Using PBEsol in VASP, we search for the strain along [001] under uniaxial stress that gives ZrTi2SnO8 (I-4) a density of 5.718 g/cm³, within 0.008 g/cm³. At settings other than -2.4, -1.2, 0, +1.2 and +2.4 %, no runs could be done.

We start at 0 %, which gives 5.635 g/cm³. Up to this point the value was too low. It is known that stretching a crystal usually lowers its density, so the search moved to -1.2 % and obtained 5.675 g/cm³. A linear estimate based on the last two runs points to about -2.5 %. We therefore run at -2.4 %, the closest available setting, and obtain 5.715 g/cm³. The result lies close enough to 5.718 g/cm³ to count as a match, and the search stopped here.

The table below lists all runs described above, in the order in which they were made.

| strain (%) | density (g/cm³) |
|---|---|
| 0 | 5.635 |
| -1.2 | 5.675 |
| -2.4 | 5.715 |